Here the question is at what biaxial strain in the (001) plane the minimum direct gap of Si2GeSnO8 (Pm) comes to 2.516 eV within 0.020 eV, and it is answered by PBEsol calculations run in VASP 6.6.1. Runs are restricted to -1.5, -0.75, 0, +0.75 and +1.5 %.

Starting at 0 %, the calculation yields 2.308 eV.

A second run at +1.5 % is needed, since the first value lies below the target and says nothing about the direction. It returns 2.128 eV.

A straight line through the last two runs reaches the target at about -1.73 %. The nearest available setting is -1.5 %, which gives 2.518 eV.

The result meets the target of 2.516 eV within the tolerance, which ends the search.